We want to find the biaxial strain in the (001) plane that brings the in-plane stress of LiC (Immm) to 2.68 GPa, within 0.30 GPa. The in-plane stress is calculated with PBEsol, using VASP. Runs are possible at -2.4, -1.2, +1.2 and +2.4 % and at no other setting.

Starting at +1.2 %, the calculation gives 1.47 GPa. The value so far is too low. Since more stretching needs more tensile stress, the next run moves to +2.4 %, which gives 2.83 GPa.

This is within the tolerance, so the search ends here after two runs. By interpolation between the runs, the setting for exactly 2.68 GPa is about +2.27 %.